Calculations with rVV10 in the unnamed plane-wave code are used to identify which of 8 cadmium-doped crystals that contain sulfur has a change in volume per atom of -0.8 %, within 0.1 %. The candidates are treated one at a time.

Earlier calculations provide the distance to the site's neighbours for each candidate, as given in the following table.

| candidate | crystal structure | defect | mean distance to neighbours (Å) |
|---|---|---|---|
| Zn2In2S5 | R3m | Cd-doped, cell of 36 atoms | 2.540 |
| Bi2Sb2Te5S | Cm | Cd-doped, cell of 30 atoms | 3.121 |
| GaS | R-3m | Cd-doped, cell of 28 atoms | 2.569 |
| ZrS2 | CdI2 type | Cd-doped, cell of 27 atoms | 2.727 |
| GeSb4Te6S | P-3m1 | Cd-doped, cell of 48 atoms | 3.100 |
| WS2 | P6_3/mmc | Cd-doped, cell of 24 atoms | 2.596 |
| SnS2 | P6_3mc | Cd-doped, cell of 54 atoms | 2.686 |
| As2S3 | P2_1/c | Cd-doped, cell of 40 atoms | 2.594 |

For cadmium-doped crystals that contain sulfur, earlier results indicate that the change in volume per atom is mostly smaller where the distance to the site's neighbours is larger. The choice of the next candidate follows this.

A first calculation for Cd-doped Zn2In2S5 yields 1.3 %. The result lies above the target. Moving to a larger distance to the site's neighbours, the next candidate is Cd-doped ZrS2, at 2.727 Å, and it gives -2.1 %. A straight line through the last two results puts the target at a distance to the site's neighbours of about 2.655 Å. Cd-doped SnS2 comes nearest among those left, at 2.686 Å. It gives -0.8 %. This identifies the crystal sought, after three runs.